The question is at which number of layers the band gap of MoSeS (Pnma) reaches 1.477 eV, within 0.030 eV. We answer it with HSE06@PBE calculations in GPAW. Before these calculations, all structures were relaxed with r2SCAN+D3(BJ). In this protocol, the allowed settings are fixed to 1, 2, 3 and 4 layers. Intermediate settings cannot be run.

We start at 2 layers and obtain 1.731 eV.
That is too high. With one run we cannot tell which way to go, so a second run is made at 3 layers. It gives 1.570 eV.
Right direction, not far enough. A run at 4 layers gives 1.489 eV.
This lies within the tolerance around the target of 1.477 eV, so the search ends after three runs.